### Formation energy across crystals of space group Pmn2_1 that contain boron: locating a match

The search covers 14 crystals of space group Pmn2_1 that contain boron. Goal: a formation energy of −0.1827 eV/atom, within 0.0300 eV/atom. Each candidate is run separately with PBE in VASP 6.6.1. For all candidates, the mean atomic mass is available beforehand:

\begin{tabular}{lr}
\hline
candidate & mean atomic mass (u) \\
\hline
CrFeBAs & 48 \\
MnFeB2 & 33 \\
CaMgB8 & 15 \\
Os2B3C & 71 \\
MnCoB2 & 34 \\
NiPdB & 59 \\
BaMgB8 & 25 \\
CoPtB2 & 69 \\
Ru2B3C & 41 \\
Ir2B3C & 71 \\
CrFeBSb & 60 \\
ScNbB2 & 40 \\
Mg3AlBS6 & 28 \\
NdCoB2 & 56 \\
\hline
\end{tabular}

Earlier results for crystals of space group Pmn2_1 that contain boron show that a higher mean atomic mass mostly goes with a higher formation energy. This guides the choice.

The first candidate is Ir2B3C. Its formation energy comes out as 0.1119 eV/atom.

Too high. A crystal with a lower mean atomic mass comes next: NiPdB, at 59 u. It gives −0.1636 eV/atom.

With this result, the crystal sought is identified.